At which strain along [1-100] under uniaxial stress does the volume per atom of KYS2 (R-3m) reach 26.41 Å³, within 0.04 Å³? We answer this with calculations using PBE in CP2K. One practical point before we go on: calculations can be done only at -1.5, 0, +1.5 and +3 %.

The calculation at 0 % comes first and gives 26.08 Å³. The current result is too low. We can use what we know, namely that stretching a crystal usually gives it more volume, to pick +3 % as the next setting. It gives 26.51 Å³. The target is somewhere between the results at 0 % and +3 %. A run at +1.5 %, between them, gives 26.29 Å³. So the search ends without a match. The target, 26.41 Å³, lies between the results of the neighbouring settings +1.5 % and +3 %, and neither is close enough. Of the two, +3 % comes closest with 26.51 Å³. If we join the two results with a straight line, it crosses the target at about +2.3 %.